Question: at which share of Mo replaced by Cr does the volume per atom of FeCoMo4B4 (P4/m) reach 9.224 Å³, within 0.080 Å³? We answer this with PBE calculations in Quantum ESPRESSO. The list of possible settings is fixed: 0, 25, 50, 75 and 100 %. Runs at other settings are not possible.

Run 1 is at 50 % and gives 9.633 Å³. Too high so far. We do not yet know which way to move, so we test 75 %. This gives 9.207 Å³. This matches 9.224 Å³ within the tolerance. No further runs are needed. For exactly 9.224 Å³, interpolation gives a setting of about 74.0 %.